# Adjustment of biaxial strain in the (0001) plane to obtain a prescribed mean nearest-neighbour distance for SiGe7Sn4 (P3m1)

It is to be determined at which biaxial strain in the (0001) plane the mean nearest-neighbour distance of SiGe7Sn4 (P3m1) reaches 2.5327 Å, within 0.0010 Å. This is answered by calculations with PET-OMAD-S in UPET 0.3.1. Calculations can be performed only at -1.6, -0.8, 0, +0.8 and +1.6 %.

The search is started at −1.6 %, where 2.5298 Å is found.

The next setting is −0.8 %, since the value so far is too low and stretching a crystal usually moves its atoms apart. The run with −0.8 % returns 2.5360 Å.

The search ends without a match. Between −1.6 % and −0.8 %, which are neighbours among the available settings, the target of 2.5327 Å is crossed, yet both results fall outside the tolerance. −1.6 % comes closest, giving 2.5298 Å. Linear interpolation places the target at about −1.23 %.